# In search of the right share of Hf replaced by Zr: the lattice parameter a of Hf3N4 (Fd-3m)

Calculations with PET-OMat-S, performed in UPET 0.3.1, are used to locate the share of Hf replaced by Zr at which Hf3N4 (Fd-3m) has a lattice parameter a of 9.158 Å, within 0.005 Å. Calculations are available only at the following settings: 0, 16.7, 50, 83.3 and 100 %.

An initial run is made at 0 %, and it gives 9.062 Å.

The search began at the very edge of the available settings, and that first result fell short. The next step was therefore 16.7 %, and it produced 9.079 Å.

The two latest results, joined by a straight line, suggest about 94 %. At 100 %, the closest available value, the calculation gives 9.161 Å.

That is close enough to the target of 9.158 Å, so the search stops after three runs.